You wanted to know at which biaxial strain in the (110) plane ZrTiPb2O6 (P4mm) has a density of 8.070 g/cm³, to within 0.020 g/cm³. I ran PET-MAD-S 1.6+D3(BJ) in UPET at several settings to find out. Keep in mind that the calculations can only be done at -3.6, -2.4, -1.2 and 0 %.

The run at 0 % came first, with 7.961 g/cm³.
With the current value too low, and given that stretching a crystal usually lowers its density, the sensible next step was -2.4 %. It produced 8.204 g/cm³.
Drawing a straight line through the last two results puts the target near -1.1 %, so I went to the closest setting, -1.2 %, and got 8.078 g/cm³.
With 8.078 g/cm³ at -1.2 %, the target of 8.070 g/cm³ is reached, in three runs altogether.